The runs below search 10 sheets that contain hafnium for one with an effective hole mass of 0.262 mₑ, within 0.007 mₑ. Candidates are taken in turn, and each is calculated with r2SCAN in VASP. For each candidate, the band gap is already available from earlier calculations and is collected in the table that follows.

```
candidate,band gap (eV)
ZrHf3Se8,0.95
HfTiS4,0.74
Hf4Te3SeS4,0.45
HfPtSe3S,0.78
ZrHf3Se6S2,0.99
HfSn3S8,1.19
HfSn2Se3S3,0.78
ZrHfSn2S8,1.67
Hf3TeSeS4,1.17
ZrHf3SeS7,1.41
```

Among sheets that contain hafnium, earlier results indicate that a larger band gap mostly goes with a larger effective hole mass, so the search was steered by the band gap of each candidate.

The first candidate is ZrHfSn2S8, which gives 0.379 mₑ. The result is too high. A crystal with a smaller band gap is chosen next, namely HfSn3S8, with 1.19 eV, and the calculation gives 0.380 mₑ. Contrary to the rule of thumb, HfSn3S8 took the value further from the target. The band gap evidently does not decide the outcome by itself, and the search goes on. Since the value lies above the target, the search moves to a smaller band gap and takes HfTiS4 (0.74 eV), which yields 0.216 mₑ. From a straight line through the previous two points, the target should correspond to a band gap of about 0.87 eV. The candidate nearest to this is ZrHf3Se8, with 0.95 eV, which gives 0.198 mₑ. The result for ZrHf3Se8 moved away from the target, against the rule of thumb, which shows that the band gap is not all that matters. The search continues from here. Since the value lies below the target, the search moves to a larger band gap and takes Hf3TeSeS4 (1.17 eV), which yields 0.266 mₑ. This crystal is the one that was looked for, and the search stopped here.